### Which share of Fe replaced by Al gives FeCo (CsCl type) the wanted net spin moment per atom

The target was a net spin moment per atom of 2.255 μB for FeCo (CsCl type), within 0.080 μB, reached by varying the share of Fe replaced by Al. The calculations used PBE in SIESTA. Runs were possible only at 0, 25, 50 and 75 %.

The first run, at 25 %, gave 1.778 μB. The value was below the target. With a single run the direction was unknown, so a second run followed at 0 %, giving 2.283 μB. This was close enough to 2.255 μB to end the search. In total it took two runs.